We calculate the density of states near the Fermi level of 8 crystals of space group Pm that contain silicon one after the other with PBE in VASP, until a value lies within 0.007 states/eV per atom of 0.463 states/eV per atom.

For each candidate, the mean nearest-neighbour distance is known from earlier calculations:

| candidate | mean nearest-neighbour distance (Å) |
|---|---|
| Ni3IrSi2Ge2 | 2.34 |
| PdIr3Si2Ge2 | 2.45 |
| Hf2PtWSi4 | 2.52 |
| ZrTi2TaSi4 | 2.52 |
| Ni2Pd4SiGe2 | 2.41 |
| HfTi2WSi4 | 2.50 |
| CoNiPd2Si2Ge2 | 2.39 |
| Ni3RuSiGe3 | 2.37 |

Earlier results show a trend for crystals of space group Pm that contain silicon. Those whose mean nearest-neighbour distance is larger mostly have a higher density of states near the Fermi level, and this guides the selection.

1. The first candidate is Ni2Pd4SiGe2, with a density of states near the Fermi level of 0.253 states/eV per atom.
2. To bring the value up, ZrTi2TaSi4 is chosen for its larger mean nearest-neighbour distance of 2.52 Å. It yields 0.461 states/eV per atom.

This is the crystal the search was looking for.